### Tuning the minimum direct gap of Li2NbBiO6 (Amm2) by strain along [010] under uniaxial stress

The question is: what strain along [010] under uniaxial stress brings the minimum direct gap of Li2NbBiO6 (Amm2) to 0.906 eV, to within 0.006 eV? The calculations use LAK in VASP. Before these calculations, the structures had been relaxed with PBE, which is a different method. For this question, the set of allowed settings is fixed: -3, -1.5, 0, +1.5 and +3 %.

At 0 %, the first run gives 0.836 eV. The value is below the target. With only one run we cannot tell which way to move, so we try +1.5 %. The result is 0.869 eV. The linear estimate from the last two runs is about +3.2 %. At +3 %, the nearest available setting, the result is 0.907 eV. No further runs are needed, because this value is within the tolerance. In total, the search took three runs.